### Screening crystals of space group P4/mmm that contain nitrogen for a target minimum direct gap

The question is which of 9 crystals of space group P4/mmm that contain nitrogen reaches a minimum direct gap of 1.787 eV, within 0.050 eV. Each candidate is calculated in turn, with HSE06 in the unnamed code. The structures used here come from a relaxation with PBEsol. That step came first.

Known mean atomic mass of the candidates:

| candidate | mean atomic mass (u) |
|---|---|
| YAlN2 | 36.0 |
| Sr6TeCN2 | 69.3 |
| ScAlN2 | 25.0 |
| Sr6CSN2 | 59.8 |
| YScN2 | 40.5 |
| Sr6SeCN2 | 64.5 |
| ScInN2 | 46.9 |
| ScGaN2 | 35.7 |
| Y2Sc5GaN8 | 36.5 |

The choice uses a trend seen before in crystals of space group P4/mmm that contain nitrogen. Crystals of this kind with a higher mean atomic mass mostly have a smaller minimum direct gap.

1. Run 1 is for YAlN2. It gives 1.544 eV.
2. Too low. So the next candidate has a lower mean atomic mass. This is ScAlN2, at 25.0 u. Result: 1.816 eV.

This crystal meets the target. The search is complete.